Which of 8 crystals of two elements has a maximum zone-centre phonon frequency without LO shift of 217.5 cm⁻¹, within 8.0 cm⁻¹? The maximum zone-centre phonon frequency without LO shift is calculated with r2SCAN in the unnamed code, one candidate at a time.

The table below gives the volume per atom of every candidate, taken from earlier calculations.

| candidate | volume per atom (Å³) |
|---|---|
| CaF2 (fluorite) | 13.41 |
| CuIr (Pmmn) | 13.19 |
| ZrAs (P6_3/mmc) | 20.49 |
| SiGe (P6_3mc) | 21.30 |
| Nb2W (P-3m1) | 17.13 |
| ZnTe (P6_3mc) | 28.60 |
| Cd2Pt (antifluorite) | 21.65 |
| InCl (Cmcm) | 29.52 |

The search relies on a trend seen in earlier results for crystals of two elements. Those with a larger volume per atom mostly have a lower maximum zone-centre phonon frequency without LO shift.

ZnTe is calculated first. The result is 200.4 cm⁻¹.

The result is below the target. A crystal with a smaller volume per atom is next, Cd2Pt at 21.65 Å³, and it gives 135.2 cm⁻¹.

Contrary to the rule of thumb, Cd2Pt takes the value away from the target. So the volume per atom does not settle everything. The search proceeds. Since the value is too low, Nb2W is chosen next for its smaller volume per atom, 17.13 Å³. It gives 215.2 cm⁻¹.

Nb2W gives 215.2 cm⁻¹, which meets the target. The search needed three runs.